This record follows a search through 10 crystals of three elements for a quasiparticle mass enhancement of 1.786, within 0.030. Each candidate is calculated in turn with PBEsol+DMFT, using w2dynamics 1.1.5 on the bands of Quantum ESPRESSO 7.5. Before these calculations, all structures had been relaxed with rVV10. The DMFT results are for the paramagnetic state at 600 K.

We already have the maximum instantaneous d-shell moment of every candidate from earlier calculations. These values are:

| candidate | structure | max. instantaneous moment of a d shell (μB) |
|---|---|---|
| ZrVS4 | P-3m1 | 1.917 |
| VSnS4 | P-3m1 | 1.919 |
| Ga2CuS4 | P-3m1 | 0.528 |
| CrCo2S4 | P-42m | 1.944 |
| HfVSe4 | P-3m1 | 2.039 |
| Ti3Te5Se | R3 | 1.528 |
| HfVS4 | P-3m1 | 1.910 |
| TiVS4 | P-3m1 | 1.873 |
| NbPt2S6 | C2/m | 1.692 |
| VPt2S6 | C2/m | 1.935 |

In earlier results for crystals of three elements, the quasiparticle mass enhancement was mostly larger when the maximum instantaneous d-shell moment was larger. The next candidate is chosen with this in mind.

The first candidate is VSnS4, whose quasiparticle mass enhancement comes out at 1.883.

The result lies above the target, so the search moves to a smaller maximum instantaneous d-shell moment. TiVS4, at 1.873 μB, gives 1.561.

The value lies below the target. The next candidate, ZrVS4, has a larger maximum instantaneous d-shell moment of 1.917 μB and yields 1.829.

Since the result exceeds the target, the next choice is HfVS4, whose maximum instantaneous d-shell moment of 1.910 μB is smaller. It yields 1.800.

So this is the crystal that was looked for, and no further candidates need to be checked.